We sought the biaxial strain in the (010) plane at which the mean nearest-neighbour distance of W3MoS8 (Imm2) reaches 2.4251 Å, within 0.0010 Å, using GFN1-xTB calculations in tblite 0.8.0. Within this study, runs can be made at -2, -1, 0, +1 and +2 % and at no other setting.

A first calculation at 0 % results in 2.4185 Å. At this stage the result was too low. It is known that stretching a crystal usually moves its atoms apart, so +1 % was chosen next, giving 2.4250 Å. This lies within the tolerance, and the search for 2.4251 Å ended after two runs.